A density of states near the Fermi level of 1.78 states/eV per atom, within 0.03 states/eV per atom, is the target. The 12 candidates are films that contain titanium, and each is calculated individually with PBE in VASP. Earlier calculations provide the mean nearest-neighbour distance of the candidates. The following table summarises them.

| candidate | crystal structure | film | mean nearest-neighbour distance (Å) |
|---|---|---|---|
| TiNbRu2(110) | P4/mmm | 8.7 Å | 2.631 |
| TiCu(100) | P4/nmm | 7.8 Å | 2.578 |
| HfTi2Ni3(100) | – | 8 Å, Hf at the surface | 2.511 |
| TiTa(0001) | – | 9 Å, Ta at the surface | 2.875 |
| Ti4Si3Sn(001) | – | 10 Å, Sn at the surface | 2.532 |
| TiTaSi4(110) | F222 | 8.3 Å | 2.523 |
| TiTaC2(110) | P4/mmm | 6.6 Å | 2.150 |
| TiN(110) | rock salt | 10.5 Å | 2.060 |
| TiCoSi(001) | Pnma | 3.4 Å | 2.344 |
| TiVSi3Ge(100) | C2 | 8.3 Å | 2.489 |
| ZrTiSi2(010) | Pmc2_1 | 15.5 Å | 2.533 |
| TiAlC2(10-10) | R-3m | 3.6 Å | 1.948 |

Within films that contain titanium, earlier results show a trend. Those whose mean nearest-neighbour distance is larger mostly have a density of states near the Fermi level that is higher. This trend guides which candidate is taken next.

The first candidate is TiTaSi4(110). Its density of states near the Fermi level comes out as 0.57 states/eV per atom.

Being below the target, this calls for a candidate with a larger mean nearest-neighbour distance. TiTa(0001), at 2.875 Å, gives 1.79 states/eV per atom.

This crystal is therefore the one that was sought.